Searching among crystals of three elements for a given formation energy

Which of 13 crystals of three elements has a formation energy of -3.36 eV/atom, within 0.07 eV/atom? To answer this, we calculate the formation energy of one candidate after another with MACE-MPA-0 in MACE. Earlier calculations provide the mean nearest-neighbour distance for every candidate. These values are collected below.

| candidate | mean nearest-neighbour distance (Å) |
|---|---|
| HfNbC2 (P4/mmm) | 2.28 |
| YScN2 (P4/nmm) | 2.27 |
| ScTaO4 (I4_1md) | 2.00 |
| Ti4Co5Ni (P4/mmm) | 2.52 |
| CaCu2P2 (I4/mmm) | 2.51 |
| TiTa2C3 (I4/mmm) | 2.19 |
| Si2Ge3Sn (Cm) | 2.44 |
| GaIn5As6 (Cm) | 2.61 |
| Pt6SiGe2 (P-6) | 2.49 |
| MgCdO2 (R3m) | 2.05 |
| NaLiS2 (P-6m2) | 2.46 |
| TiAl4Mo (P2/c) | 2.69 |
| Na3LiI4 (P-43m) | 2.94 |

Since earlier results for crystals of three elements show that a larger mean nearest-neighbour distance mostly accompanies a higher formation energy, we let the mean nearest-neighbour distance guide the choice.

1. We begin with CaCu2P2, for which the calculation gives -0.58 eV/atom.
2. The value lies above the target, which points to a crystal with a smaller mean nearest-neighbour distance. For ScTaO4, with 2.00 Å, the result is -3.34 eV/atom.

This crystal is therefore the one sought, and the search ends here.